We want to find the share of Ga replaced by Al at which GaAs (zinc blende) has a mean nearest-neighbour distance of 2.4864 Å, give or take 0.0006 Å. To get there, we run PBE in GPAW. Keep in mind that the choices are 0, 25, 50, 75 and 100 %. We can't do a run at any other setting.

Starting at 75 %, we get 2.4851 Å.

We're under the target. To see which way things go, we try 25 %, and that gives 2.4887 Å.

The linear estimate from the last two runs puts the target at about 57 %. At 50 %, the nearest option, we get 2.4867 Å.

That's within the tolerance of the target, so we can stop here.